The following runs, performed with PBE in VASP, seek the biaxial strain in the (001) plane that brings the mean nearest-neighbour distance of Al3Ga3As5N (Pmm2) to 2.367 Å, with a tolerance of 0.001 Å. Calculations are available only at the following settings: -1.6, -0.8, 0, +0.8 and +1.6 %.

The initial setting is 0 %, and the corresponding result is 2.381 Å. So far the result is too high. It is known that stretching a crystal usually moves its atoms apart. The search therefore moves to -0.8 %, which yields 2.374 Å. A straight line through the last two runs reaches the target at about -1.60 %. The nearest available setting is -1.6 %, which gives 2.367 Å. The deviation from the target is within the tolerance, and the search stops here.

A complete list of the runs, arranged in the order in which they were made, is given in the table below.

| strain (%) | mean nearest-neighbour distance (Å) |
|---|---|
| 0 | 2.381 |
| -0.8 | 2.374 |
| -1.6 | 2.367 |